**Identification of a crystal with a prescribed formation energy among crystals that contain arsenic**

Among 14 crystals that contain arsenic, the one with a formation energy of -0.67 eV/atom, within 0.02 eV/atom, is sought. The formation energy is calculated for one candidate at a time with PBEsol+D3(BJ) in VASP 6.6.1.

The following table lists the mean nearest-neighbour distance of the candidates as determined in earlier calculations.

| candidate | structure | mean nearest-neighbour distance (Å) |
|---|---|---|
| In4SbAs3 | P-43m | 2.64 |
| Al4AsP3 | P-43m | 2.37 |
| Al4As3P | Pmm2 | 2.40 |
| LiBeAs | P4/nmm | 2.38 |
| Al4As3P | P-43m | 2.39 |
| Al4As3P | Amm2 | 2.40 |
| Al4SbAs3 | P-43m | 2.48 |
| Al2In2SbAs3 | Pm | 2.50 |
| ZnCdAsBr | R3m | 2.47 |
| Al2In2BiAs3 | Pm | 2.51 |
| Ga4SbAs3 | P-43m | 2.46 |
| As2TeC2 | P-3m1 | 2.07 |
| Mg2AsN3 | Cmc2_1 | 1.87 |
| In2AsP | P3m1 | 2.55 |

In earlier results for crystals that contain arsenic, the mean nearest-neighbour distance and the formation energy mostly increase together. This relation, limited to crystals that contain arsenic, served as a guide in the search.

For Al4AsP3, the first candidate, the formation energy is calculated to be -0.47 eV/atom. As the value exceeds the target, a candidate with a smaller mean nearest-neighbour distance is chosen, namely As2TeC2 (2.07 Å), which yields 0.82 eV/atom. For As2TeC2, the deviation from the target increased rather than decreased, indicating that the mean nearest-neighbour distance does not fully account for the result. The search proceeds nonetheless. A crystal with a smaller mean nearest-neighbour distance is required because the result lies above the target. Mg2AsN3, with a mean nearest-neighbour distance of 1.87 Å, is calculated next and gives -0.68 eV/atom. As this value lies within the tolerance of the target, the search among the crystals was concluded with this candidate.